Among 13 crystals that contain gallium, which one has a minimum direct gap of 2.113 eV, within 0.100 eV? To answer this, we calculate the minimum direct gap with r2SCAN in the unnamed plane-wave code, one candidate after another. For every candidate, the mean atomic mass is already known. The table lists it.

```
candidate    structure  mean atomic mass (u)
AlGa2InSb4        Amm2                  96.0
Al3Ga2AsP4         R3m                  41.9
GaCuO2            R-3m                  41.3
ScGa2InO6           R3                  39.5
AlGa3As2P2          Cm                  56.0
Al3Ga3AsP5        P3m1                  43.3
NbGaCl6            R-3                  46.9
Ga2In2As3P         R3m                  78.1
Al4GaN5            I-4                  24.8
AlGa2Sb2As        Imm2                  80.8
AlGaIn4N6           Cm                  53.3
Al2GaIn2As5        R3m                  72.8
ZnGaTlO4           R3m                  57.6
```

Earlier results for crystals that contain gallium show a pattern. Those with a higher mean atomic mass mostly have a smaller minimum direct gap. This guides the choice of candidates.

The starting candidate is Al4GaN5. The value obtained is 4.239 eV. This is too high. The next candidate should have a higher mean atomic mass. We take ZnGaTlO4, with a mean atomic mass of 57.6 u. It gives 0.865 eV. Drawing a straight line through the last two points, we expect the target at a mean atomic mass of roughly 45.5 u. We take NbGaCl6 (46.9 u), the nearest remaining. The result is 1.489 eV. A linear estimate from the last two results points to a mean atomic mass near 36.2 u. The closest candidate left is ScGa2InO6, with 39.5 u. Its value is 3.634 eV. A straight line through the two latest results suggests a mean atomic mass of about 44.7 u. Since Al3Ga3AsP5 lies nearest, at 43.3 u, it is calculated next. The value is 1.848 eV. The result lies below the target. We therefore turn to a crystal with a lower mean atomic mass: GaCuO2, at 41.3 u. Its value is 2.193 eV. With this result the target is met. The search ends here.